Among 14 crystals that contain magnesium, a crystal with a formation energy of -1.894 eV/atom, within 0.100 eV/atom, is sought. Candidates are calculated one after the other with PBE in SIESTA. Below, the candidates are listed together with their volume per atom, known from earlier calculations.

```
candidate            volume per atom (Å³)
Mg2AlTl (F-43m)                    23.370
MgCuW2O8 (P2)                      11.332
Rb2LuYMg8Sb8 (C2/m)                30.225
Mg2BiSbN4 (I-4m2)                  13.127
MgZnAl4O8 (F-43m)                   9.825
Mg3ZnCdO5 (P2/m)                   10.616
MgMnS2 (Cm)                        18.214
Mg2TiSnO6 (P4/mmm)                 12.373
Mg2SiGeO6 (Cm)                     10.929
MgHfO3 (C2/m)                      12.893
Mg3P2O8 (R-3m)                     10.091
LiMgSn (P6_3/mmc)                  22.555
Mg2Zn2SiSnO8 (Imm2)                11.024
MgZn2O3 (C2)                       12.424
```

In choosing candidates, use is made of earlier results for crystals that contain magnesium, in which a higher formation energy was mostly found where the volume per atom was larger.

1. A first calculation was made for Mg2TiSnO6, giving -2.058 eV/atom.
2. The value is too low. The search moves to a larger volume per atom. For Mg2BiSbN4, with 13.127 Å³, the result is -0.007 eV/atom.
3. That is too high, so the next candidate should have a smaller volume per atom: MgZn2O3, with a volume per atom of 12.424 Å³. It gives -1.882 eV/atom.

With this result, the crystal sought is identified, and the search is stopped.